# Finding the share of Si replaced by Ge at which Si (diamond) reaches a target Young's modulus

This workflow looks for the share of Si replaced by Ge that brings the Young's modulus of Si (diamond) to 99 GPa, allowing a deviation of 2 GPa, and answers the question with PET-OMat-S calculations in UPET 0.3.1. No runs can be made between the listed settings, which are 0, 25, 50, 75 and 100 %.

A first calculation at 0 % yields 146 GPa. With the starting setting at the edge of what is available and its result above the target, the search can only proceed in one direction. It moves to 25 %, where the calculation returns 139 GPa.

The value approached the target but did not reach it, so the next run is made further along, at 50 %, giving 128 GPa. Since the last change helped but fell short, the setting is pushed further to 100 %. The result there is 100 GPa. With this, the target of 99 GPa is met within the tolerance, and no further runs are needed.